### A target formation energy among crystals that contain bismuth

The search covers 13 crystals that contain bismuth and looks for a formation energy of -1.60 eV/atom, allowing 0.10 eV/atom. Candidates are calculated singly with WC, using SIESTA.

As a starting point, the workflow draws on earlier calculations of the volume per atom, listed here for every candidate.

| candidate | volume per atom (Å³) |
|---|---|
| BaBiClO2 (Cmcm) | 21.63 |
| Ba2TaBiO6 (C2/m) | 15.71 |
| RbKBi2F8 (P2/m) | 17.37 |
| GaGeBiTe4 (I-4m2) | 30.12 |
| GaInBiAs (Pmm2) | 30.45 |
| AgBiSe2 (R3m) | 29.67 |
| CuHg2Bi (Heusler) | 21.27 |
| In2Au3Bi (C2/m) | 21.93 |
| MnBi (NiAs type) | 22.47 |
| Si3Bi4 (P-43m) | 31.07 |
| GaIn2BiO6 (R3) | 12.84 |
| TiFeRuBiO6 (R3) | 11.49 |
| CuBiO3 (R-3c) | 13.28 |

The choice is guided by earlier results for crystals that contain bismuth, where the formation energy is mostly higher when the volume per atom is larger. The search starts with GaGeBiTe4, and the calculation gives -0.03 eV/atom. Since the result lies above the target, a crystal with a smaller volume per atom is taken next: CuHg2Bi, at 21.27 Å³, which gives 0.28 eV/atom. Against the rule of thumb, the result for CuHg2Bi lies further from the target than before, so the volume per atom does not account for everything. The search proceeds. With the last result too high, TiFeRuBiO6 is chosen next for its smaller volume per atom of 11.49 Å³. Its calculation gives -1.63 eV/atom. This crystal is therefore the one the search was looking for, and the search ends after three runs.